Which biaxial strain in the (001) plane gives MgZn2O3 (C2/m) a volume per atom of 10.018 Å³? A deviation of up to 0.020 Å³ is accepted. The volume per atom is calculated with MACE-MPA-0 in MACE 0.3.16. Runs are possible only at -1.5, -0.75, 0, +0.75 and +1.5 %.

Start at +0.75 %. This gives 10.114 Å³. Current value: too high. Because stretching a crystal usually gives it more volume, we move to 0 %. Result: 10.016 Å³. This meets the target, 10.018 Å³, within the tolerance. The search took two runs.